At which strain along [0001] under uniaxial stress does the density of Au5Sn (R32) come to 16.58 g/cm³, within 0.01 g/cm³? I answered this with calculations using r2SCAN in the unnamed code. Only -0.75, 0, +0.75 and +1.5 % can be used as settings.

Starting at 0 %, I obtain 16.61 g/cm³. At this point the result was too high. It is known that stretching a crystal usually lowers its density, so the next run used +0.75 % and gave 16.58 g/cm³. This meets the target: at +0.75 %, the value is 16.58 g/cm³.